Runs with PBEsol in VASP search for the pressure that brings the minimum direct gap of Sc2O3 (R-3c) to 4.27 eV, within 0.01 eV. At 0, 2, 4 and 6 GPa a run is possible, and at no other setting.

A first calculation at 6 GPa returns 4.36 eV. Already at an end of the range, the first run gave a value that is too high. That leaves settings on one side only. Next is 4 GPa, which gives 4.33 eV. Drawing a straight line through the last two results puts the target at about 0.0 GPa. The run at 0 GPa, the nearest setting, gives 4.27 eV. Close enough to 4.27 eV. The search stops after three runs.